For NiPdGe2 (P2_1/m), the biaxial strain in the (010) plane giving a strain normal to the plane of 3.1 % (within 0.4 %) is determined by PBEsol calculations in Quantum ESPRESSO. Only the settings -3, -1.5, +1.5 and +3 % are accessible to the calculations.

We start at +1.5 % and obtain -2.2 %.

As the value is too low and a crystal that is stretched in a plane usually gets thinner across it, the next run uses -3 %. The result is 4.3 %.

A straight line through the two latest results meets the target near -2.2 %, so -1.5 % is run next. It gives 2.2 %.

No available setting reaches the target of 3.1 % within tolerance. The results for the neighbouring settings -3 % and -1.5 % bracket it, but neither is close enough. The closest is -1.5 %, with 2.2 %, and a straight line between the two results reaches the target at about -2.1 %.